**The minimum direct gap of crystals of space group Cm: a screening study**

The task is to find, among 14 crystals of space group Cm, one with a minimum direct gap of 1.9 eV, within 0.1 eV. Candidates are calculated one after another with PBE in SIESTA 5.4.2. All calculations start from structures previously relaxed with PBEsol.

The following table lists the candidates together with their known mean atomic mass.

```
candidate    mean atomic mass (u)
Ti4SN4O                      29.6
GaIn3P4                      67.3
Al6SbAsP4                    40.2
Sc2AlGaO6                    28.3
Y2Sc3AlN6                    35.3
AlGaIn2As4                   78.3
LuY3Si6N8O6                  34.1
Al2Ga3AsP4                   46.2
Al4GaInN6                    31.4
In6SbAsP4                    84.1
AlGa3O6                      33.2
ZrTi2Pb3O9                   63.5
Zn2SeS                       60.4
Ga6SbAsP4                    61.6
```

Among crystals of space group Cm, a higher mean atomic mass has mostly gone with a smaller minimum direct gap in earlier results. This guides which candidate to try next.

The search begins with AlGaIn2As4, for which the minimum direct gap is 0.4 eV.

This is too low, so we move to a crystal with a lower mean atomic mass: Al2Ga3AsP4, with 46.2 u. It gives 1.9 eV.

The result is within the tolerance, so this is the crystal we were looking for.